### Selecting one of the crystals that contain chlorine by band gap

Using Quantum ESPRESSO with PBE+D3(BJ), the band gap is calculated for candidates from 11 crystals that contain chlorine, one at a time, until one reaches 4.22 eV within 0.10 eV.

The formation energy of each candidate is known from earlier calculations and is listed below.

```
candidate   structure  formation energy (eV/atom)
AuBiCl4          C2/m                       −0.66
CuBiSCl2         Cmcm                       −0.70
Mg2CdCl6         C2/m                       −1.75
CdCl2           P-4m2                       −1.14
LiAlBr2Cl2         Cm                       −1.60
Cd2HgCl6         C2/m                       −1.02
Mg2Br3Cl         P2/m                       −1.81
Li2CuBr2Cl       P3m1                       −1.27
InAgCl4          C2/m                       −0.98
CuAgCl2         P-4m2                       −0.29
Au2ICl           P4mm                        0.01
```

Previous results show a tendency, within crystals that contain chlorine, for a higher formation energy to go with a smaller band gap. This informs the order in which candidates are examined. The first candidate is Cd2HgCl6, whose band gap comes out at 2.51 eV. Since the result is below the target, Mg2CdCl6 is chosen next for its lower formation energy of −1.75 eV/atom. Its result is 4.17 eV. This is the crystal that was sought, and the search ends here.